# NbPt3Se2S6 (P2/m): lattice parameter c against pressure

Problem: find the pressure for which the lattice parameter c of NbPt3Se2S6 (P2/m) equals 12.1641 Å within a tolerance of 0.0100 Å. Calculations use PBE+D3(BJ) in GPAW 26.7.0. Consider only 0, 2, 4, 6 and 8 GPa, since runs at any other setting are not possible here.

At 0 GPa, the calculation yields 12.1881 Å. The current result is too high. It is known that pressure usually shortens the lattice parameters. The search therefore moves to 4 GPa, which gives 12.0328 Å. The target lies between the results at 0 GPa and 4 GPa. The next run is therefore at 2 GPa, between them. It gives 12.1211 Å. No available setting meets the tolerance. The target 12.1641 Å falls between the results for 0 GPa and 2 GPa, which are adjacent settings. The closest result is 12.1881 Å, at 0 GPa. A straight line between the two results gives about 0.7 GPa for the target.